This entry seeks the biaxial strain in the (100) plane at which Ni2Pt2Si3Ge (Pm) has a mean nearest-neighbour distance of 2.3324 Å. A deviation of 0.0020 Å is accepted. The runs use PBE in VASP. Runs are available only at the following settings: -2, -1, 0, +1 and +2 %.

At 0 % the result is 2.3499 Å. It is known that stretching a crystal usually moves its atoms apart. The value reached so far is too high. The next run therefore uses -1 %. Its result is 2.3407 Å. A straight line through the last two runs reaches the target at about -1.9 %. The nearest available setting is -2 %. It gives 2.3327 Å. This lies within the tolerance, and the search ends.